### Matching a wanted minimum direct gap across crystals of space group P3m1

Calculations with revPBE in Quantum ESPRESSO 7.5, one candidate at a time, look for a minimum direct gap of 2.076 eV within 0.100 eV among 10 crystals of space group P3m1. The structures used had been relaxed with PBEsol. Already known mean atomic mass per candidate:

| candidate | mean atomic mass (u) |
|---|---|
| SiGe7 | 67.06 |
| MgHgS2 | 72.25 |
| Mg2Zn2SeS3 | 44.32 |
| GaInN2 | 53.14 |
| Al2GaAs2P | 50.75 |
| BeHgS2 | 68.43 |
| ZrSi3O8 | 25.29 |
| Al2B2PN3 | 18.57 |
| MgCdSeS | 61.94 |
| Si3SnO8 | 27.58 |

In earlier results for crystals of space group P3m1, mean atomic masses and minimum direct gaps mostly move in opposite directions: a higher mean atomic mass usually means a smaller minimum direct gap. This guides the choice.

BeHgS2 first. Its minimum direct gap comes out as 0.915 eV. Below the target, so a lower mean atomic mass is tried next. GaInN2, at 53.14 u, gives 0.404 eV. The result for GaInN2 runs against the rule of thumb, showing that more than mean atomic mass matters. The search continues. Since the target is undershot, the next candidate is Si3SnO8, whose mean atomic mass is lower at 27.58 u, and it returns 3.341 eV. Linear estimate: mean atomic mass of about 38.59 u. Closest remaining candidate Mg2Zn2SeS3 (44.32 u) gives 2.141 eV. Match found after four runs: this crystal meets 2.076 eV within tolerance.